Finding the share of Ga replaced by B that gives ScAlGa2N4 (P3m1) the wanted density

The task is to determine the share of Ga replaced by B that brings the density of ScAlGa2N4 (P3m1) to 3.92 g/cm³ ± 0.06 g/cm³, by calculations with MACE-MPA-0 in MACE. Results can be obtained at 0, 16.7, 66.7, 83.3 and 100 %, but not at intermediate settings.

A first calculation at 100 % yields 3.43 g/cm³. A value too low at the extreme setting leaves settings on one side only. Of these, 66.7 % comes next. Its result is 3.96 g/cm³. This meets the tolerance. The search is complete.